Question: at which pressure does the minimum direct gap of SiO2 (P3_221) reach 8.14 eV, within 0.04 eV? Calculations with HSE06@PBE in GPAW 26.7.0 are used to find out. Geometries come from an earlier relaxation with PBE. The available settings are 0, 5, 10 and 20 GPa, and no others can be run.

The first setting tried is 20 GPa, which gives 8.63 eV. Too high on the first run, which already used an extreme setting. The remaining choices all lie on one side. Trying 5 GPa: 8.12 eV. That meets the target: 5 GPa, with 8.12 eV, after two runs.